### Screening crystals that contain platinum for a target band gap

We search 11 crystals that contain platinum for one with a band gap of 0.770 eV (to within 0.100 eV), calculating candidates one by one with G0W0@PBE in VASP 6.6.1. The geometries used here come from earlier relaxations with PBEsol. The mean atomic mass is already known for each candidate and is listed below.

| candidate | mean atomic mass (u) |
|---|---|
| LaPtSb (half-Heusler) | 151.9 |
| Cs2Pt3Se2S2 (Fmm2) | 119.2 |
| Sr2PtTeO6 (C2/m) | 59.4 |
| K2PtC2 (P-3m1) | 59.5 |
| Rb2PtCl6 (Fm-3m) | 64.3 |
| ScPtSb (half-Heusler) | 120.6 |
| TiPtSn (half-Heusler) | 120.6 |
| ZrPtSn (half-Heusler) | 135.0 |
| HfPtGe (half-Heusler) | 148.7 |
| Rb2Pt3S4 (Fmmm) | 98.3 |
| Cs2PtCl4 (P4/mmm) | 86.1 |

In earlier results for crystals that contain platinum, candidates with a higher mean atomic mass were mostly those with a smaller band gap. This informs which one we try next. Our first calculation, for Cs2Pt3Se2S2, yields 2.338 eV. The value is above the target. The next candidate should have a higher mean atomic mass. LaPtSb has 151.9 u, and it gives 0.785 eV. The search ends here, since this crystal is the one that matches 0.770 eV.